Problem: at which biaxial strain in the (010) plane does the density of Ba2YCu3O7 (Pmmm) reach 6.52 g/cm³, to within 0.02 g/cm³? We answer this with SevenNet-0 calculations in SevenNet. Keep in mind that calculations are available only at -4.5, -3, -1.5 and 0 %, so the answer has to be one of these settings.

At 0 %, the first calculation yields 6.20 g/cm³. So far the result is too low. Recall that stretching a crystal usually lowers its density. Following that, we try -3 % next and obtain 6.42 g/cm³. From the last two runs, a linear estimate gives roughly -4.4 %. The closest available choice is -4.5 %, where we find 6.52 g/cm³. The target is met within the tolerance, and the search is complete.